On finding a specified ionisation energy among films that contain selenium

The target is an ionisation energy of 4.675 eV, with a tolerance of 0.060 eV, and the candidates are 13 films that contain selenium. Their ionisation energy is calculated individually with SCAN in VASP 6.6.1. The structures used here are those obtained earlier by relaxation with PBE.

Values of the band gap are available for every candidate from prior calculations. They are given in the table.

```
candidate          crystal structure                     film  band gap (eV)
Cd3Te2Se(10-10)                    –  12 Å, Se at the surface           1.35
SnPbSe2(100)                  P4/nmm                    4.3 Å           1.51
KAg3Se2(110)                    C2/m                   12.7 Å           1.77
MgZnSeS(11-20)                  P3m1                    6.1 Å           3.13
PbSe(110)                  rock salt                   11.0 Å           0.26
HgSe(10-10)                   P3_221                   12.4 Å           1.57
Zn2Cd3TeSe4(010)                  Cm                    4.3 Å           2.34
Mg2SeS(11-20)                   P3m1                   10.3 Å           3.51
GaPSe4(100)                      I-4                   12.0 Å           1.60
In2SeS(100)                   Pmn2_1                    4.1 Å           1.33
Si4SeO7(010)                       –   9 Å, Se at the surface           1.03
Cd2TeSe(10-10)                     –   8 Å, Te at the surface           1.24
GeSn2Te2Se(11-20)               P3m1                    8.7 Å           0.80
```

For films that contain selenium, previous calculations indicate that the ionisation energy is mostly higher where the band gap is larger. The candidates are selected on this basis.

1. Cd2TeSe(10-10) is calculated first and gives 5.298 eV.
2. Being above the target, the result points to a crystal with a smaller band gap. For PbSe(110), with 0.26 eV, the calculation gives 4.663 eV.

The crystal sought has thereby been found, after two runs in total.